Finding the share of C replaced by B that gives NbV2C3 (P-3m1) a chosen volume per atom

For NbV2C3 (P-3m1), we search for the share of C replaced by B that brings the volume per atom to 10.2 Å³, allowing a deviation of 0.1 Å³. All runs use RPBE in the unnamed code. Only the following settings are available for runs: 0, 33.3, 66.7 and 100 %.

The run at 0 % comes first and gives 9.9 Å³. An initial calculation at the limit of the range gave a value below the target. Only settings in one direction are therefore left, and 33.3 % follows with 10.2 Å³. This result is close enough to the target of 10.2 Å³, and we stop here after two runs.